This search covered 13 crystals of three elements and sought a minimum direct gap of 0.79 eV, within 0.10 eV. Each candidate was calculated individually with HSE06@PBE using GPAW 26.7.0. All calculations used structures previously relaxed with PBEsol. The following table contains the mean atomic mass of all candidates, which was known in advance.

| candidate | structure | mean atomic mass (u) |
|---|---|---|
| KLiO2 | P6_3/mmc | 20 |
| Cd2As3I | C2/c | 96 |
| MgSe2O5 | C2/c | 33 |
| Y2TeO2 | I4/mmm | 67 |
| Zn2SO | Cm | 45 |
| LiCdP | half-Heusler | 50 |
| SnPb4Te5 | C2/m | 159 |
| Cs3P2Cl9 | P-3m1 | 56 |
| Pb2CO6 | C2 | 58 |
| GeSnO4 | P-42_1m | 43 |
| KLuF4 | R-3m | 48 |
| KSbO3 | R-3 | 42 |
| KCaBi | P4/nmm | 96 |

Among crystals of three elements, a higher mean atomic mass had mostly gone with a smaller minimum direct gap in earlier results, and this was used to select the next candidate.

For KLiO2, calculated first, the minimum direct gap came out as 4.78 eV. Since the value exceeded the target, the next candidate was chosen with a higher mean atomic mass. The calculation for KCaBi (96 u) yielded 1.64 eV. The result exceeded the target, so a candidate with a higher mean atomic mass was calculated next. For SnPb4Te5, with 159 u, the result was 0.75 eV. The result met the target of 0.79 eV within the tolerance, and this crystal was taken as the one sought.